Screening films that contain tin for a wanted ionisation energy

Target: an ionisation energy of 4.661 eV, within 0.100 eV, for one of 17 films that contain tin. Calculations are done one at a time with LDA in GPAW. Geometries come from an earlier relaxation with r2SCAN. From previous calculations, the band gap of each candidate is listed below.

| candidate | crystal structure | film | band gap (eV) |
|---|---|---|---|
| SnPbTeS(100) | Pmmn | 8.7 Å | 0.46 |
| GeSn(10-10) | wurtzite | 7.5 Å, H-capped | 0.69 |
| Si2Sn(100) | I-4m2 | 4.1 Å, H-capped | 1.28 |
| GeSnO4(100) | P-42_1m | 6.9 Å | 1.68 |
| Si3Sn(001) | Cmcm | 4.0 Å, H-capped | 1.97 |
| HfSnS4(110) | Imma | 10.4 Å | 0.97 |
| SnO2(001) | Fd-3m | 4.5 Å | 1.34 |
| SnSeS(110) | Imma | 5.3 Å | 0.79 |
| Cs2SnBr6(111) | Fm-3m | 18.7 Å | 1.37 |
| SnC(110) | zinc blende | 9.0 Å, H-capped | 1.75 |
| SnPbTe2(110) | P4/mmm | 6.4 Å | 0.80 |
| KSnAs(10-10) | P6_3mc | 3.6 Å | 0.67 |
| ZnSn2O3(100) | C2/m | 4.4 Å | 0.82 |
| Si5Sn(11-20) | P3m1 | 7.9 Å, H-capped | 1.09 |
| SnSiO4(010) | Cmmm | 12.9 Å | 1.48 |
| GeSnSeS(11-20) | R3m | 8.0 Å | 0.86 |
| HfSnO4(100) | Cmmm | 10.2 Å | 1.12 |

Choice of candidate uses a trend from earlier results: among films that contain tin, those with a larger band gap mostly have a higher ionisation energy.

Starting with GeSnO4(100), the ionisation energy comes out at 8.082 eV. To bring the value down, SnPbTeS(100) is chosen (band gap 0.46 eV, smaller). Result: 4.477 eV. On a linear estimate, the required band gap is about 0.52 eV. The nearest remaining crystal, KSnAs(10-10) with 0.67 eV, gives 4.414 eV. For KSnAs(10-10) the value went the wrong way. The band gap alone does not decide the outcome. To bring the value up, SnSeS(110) is chosen (band gap 0.79 eV, larger). Result: 5.594 eV. A straight line through the last two results puts the target at a band gap of about 0.70 eV. Nearest among those left is GeSn(10-10) (0.69 eV), which gives 4.639 eV. GeSn(10-10) meets the target with 4.639 eV, after five runs.